The question is at which biaxial strain in the (0001) plane the longitudinal speed of sound of RbYS2 (R-3m) reaches 4.66 km/s, within 0.01 km/s. Calculations with PBEsol in Quantum ESPRESSO provide the answer. Calculations are available only at -0.8, 0, +0.8 and +1.6 %, so the search is confined to these settings.

The first calculation, at 0 %, gives 4.76 km/s. The value is too high, but the direction of the required change is not yet known. A calculation at -0.8 % gives 4.81 km/s. A linear estimate based on the two most recent runs places the target near +1.60 %, so the next calculation is made at +1.6 %, the closest available setting. It yields 4.66 km/s. This is close enough to the target of 4.66 km/s, and the search ended after three runs.